### Searching crystals of two elements for a chosen minimum direct gap

Using GPAW 26.7.0 with PBE0@PBE, the minimum direct gap is calculated for one candidate at a time, to find which of 12 crystals of two elements has a value of 6.282 eV, within 0.200 eV. For the relaxation of the crystal structures, rev-vdW-DF2 was used, a different method from the one behind these values. The table below lists the known mean atomic mass for each of the candidates.

| candidate | structure | mean atomic mass (u) |
|---|---|---|
| GeF2 | Pnma | 36.9 |
| PbO | P4/nmm | 111.6 |
| GaN | P-6m2 | 41.9 |
| GeF2 | P2_12_12_1 | 36.9 |
| SnI2 | Pnma | 124.2 |
| Sb2Se3 | Pnma | 96.1 |
| WSe2 | R3m | 113.9 |
| MoSe2 | R3m | 84.6 |
| PbBr2 | Cmce | 122.3 |
| BiBr3 | P2_1/c | 112.2 |
| BN | NiAs type | 12.4 |
| BN | P-6m2 | 12.4 |

For crystals of two elements, previous calculations suggest that a higher mean atomic mass usually goes together with a smaller value of the minimum direct gap. The search made use of this trend. MoSe2 is calculated first, with a result of 2.617 eV. The result lies below the target, so BN (NiAs type) is tried next, as its mean atomic mass is lower (12.4 u). It gives 7.253 eV. Since the result is above the target, a crystal with a higher mean atomic mass is chosen next. This is GeF2 (Pnma), whose mean atomic mass is 36.9 u, and it gives 6.354 eV. With this value inside the tolerance, this crystal is the one that was looked for.